### Which pressure puts the band gap of Ca2GeSnF8 (P4mm) where I want it

I want to find the pressure at which the band gap of Ca2GeSnF8 (P4mm) reaches 4.543 eV, within 0.020 eV, using HSE06 calculations in VASP. The structures are not relaxed at this level. I took them from an r2SCAN+rVV10 relaxation done beforehand. I can only run the calculations at 0, 1, 2, 3 and 4 GPa.

Run 1 at 4 GPa: 4.476 eV. My starting point was already at the end of the range, and the result there was too low. That leaves only one direction to go, so the next run was 3 GPa, which gave 4.552 eV. This is within tolerance, so the search ends after two runs.